Our aim is a lattice parameter c of 3.5050 Å for ZrB2 (P6/mmm), within 0.0010 Å. The setting to vary is the share of Zr replaced by Sc, and each run is a PET-OMAD-S calculation in UPET. Runs can be done at 0, 33.3, 66.7 and 100 %, but not at any setting in between or beyond.

The search begins at 100 %, with a result of 3.4843 Å.

The first run used the setting at one end of the range, and its value came out too low. That leaves only settings on one side, so the next run uses 66.7 %. It gives 3.4921 Å.

From a straight line through the two latest results, the target should be reached at about 12 %. Running at 0 %, the nearest option, gives 3.5052 Å.

That is close enough to the target of 3.5050 Å, so the search ends after three runs.